Crystals of space group R3c: selection by minimum direct gap

The aim is to find, among 13 crystals of space group R3c, one with a minimum direct gap of 3.902 eV within 0.100 eV. Candidates are calculated one at a time with WC in FLEUR. The crystal structures had been relaxed beforehand with a different method, PBEsol. The following table lists the mean atomic mass of each candidate, which is already known.

```
candidate	mean atomic mass (u)
AlInS3	47.6
YInO3	50.3
Ag3AsS3	70.7
SrTiO3	36.7
AlInO3	38.0
ZnGeO3	37.2
LiNbO3	29.6
Au3AsS3	108.9
AlGaO3	28.9
ScInO3	41.6
ScAlO3	24.0
GaInO3	46.5
LuYO3	62.4
```

The choice is guided by earlier results for crystals of space group R3c: in these, a higher mean atomic mass mostly accompanies a smaller minimum direct gap.

The first candidate is SrTiO3, whose minimum direct gap comes out as 2.126 eV. The result falls short of the target, so the search turns to a lower mean atomic mass. With ScAlO3, whose mean atomic mass is 24.0 u, the value is 4.826 eV. Drawing a straight line through the two latest results gives a mean atomic mass of about 28.3 u. AlGaO3, with 28.9 u, is closest among those left and yields 3.969 eV. The crystal therefore meets the requirement, and the search stops after three runs.